Identification of a crystal with the required band gap among crystals that contain indium

Which of 10 crystals that contain indium has a band gap of 1.92 eV, within 0.08 eV? Candidates are calculated one after another with GLLB-SC in GPAW. The crystal structures were relaxed with r2SCAN before these calculations. The candidates are listed with their known mean atomic mass.

```
candidate           mean atomic mass (u)
Al3InAs4 (Amm2)                     61.9
YAlInN3 (Imm2)                      45.5
GaInAsP (Pmm2)                      72.6
Al2In2AsP3 (Amm2)                   56.4
ZnIn2Se4 (I-4)                      87.3
GaInS3 (C2/m)                       56.1
Ba2YInSe5 (Cmc2_1)                  97.0
In2Se3 (Pnma)                       93.3
In2Ge2O7 (C2/m)                     44.3
Ga2InAs3 (Cmc2_1)                   79.8
```

Earlier results for crystals that contain indium show that those with a higher mean atomic mass mostly have a smaller band gap. This is used to guide the choice of candidates.

The first candidate is In2Ge2O7, with a band gap of 4.34 eV.

The result is too high. ZnIn2Se4, whose mean atomic mass is higher at 87.3 u, follows and gives 2.03 eV.

The linear estimate based on the last two results is a mean atomic mass of 89.3 u. In2Se3, with 93.3 u, is the closest candidate left, and 1.89 eV is obtained.

This matches 1.92 eV within the tolerance, so the search is concluded with this crystal.